This section determines which biaxial strain in the (110) plane brings the volume per atom of SnPb3S4 (P4/mmm) to 24.43 Å³ within 0.05 Å³, using LDA in CP2K 2026.2. Calculations are available only at 0, +0.8, +1.6 and +2.4 %.

Beginning at 0 %, the calculation returns 24.07 Å³.
So far the value is too low. It is known that stretching a crystal usually gives it more volume. The next run accordingly used +0.8 % and obtained 24.43 Å³.
The result is close enough to 24.43 Å³ to lie within the tolerance, so the search stops here.